One candidate at a time, the shear modulus of 9 crystals of space group Fm-3m is calculated with PET-OMat-S in UPET until one comes to 31.7 GPa, within 2.0 GPa. The table lists the volume per atom of every candidate, taken from earlier calculations.

| candidate | volume per atom (Å³) |
|---|---|
| Ta3Nb | 18.275 |
| NiCu6Pt | 12.233 |
| La2TiVO6 | 12.492 |
| AgPt7 | 15.740 |
| Ti6AgAu | 16.980 |
| Cs2TlNiF6 | 18.303 |
| HfVF6 | 17.458 |
| Ir7Sb | 15.139 |
| Cs2NaInF6 | 18.618 |

Earlier results for crystals of space group Fm-3m show that those with a larger volume per atom mostly have a lower shear modulus. This guides the choice.

Starting with Ta3Nb gives a shear modulus of 26.7 GPa. To bring the value up, HfVF6 is taken next, with a smaller volume per atom of 17.458 Å³. It gives 33.1 GPa. This crystal meets the criterion, so no further candidates are checked.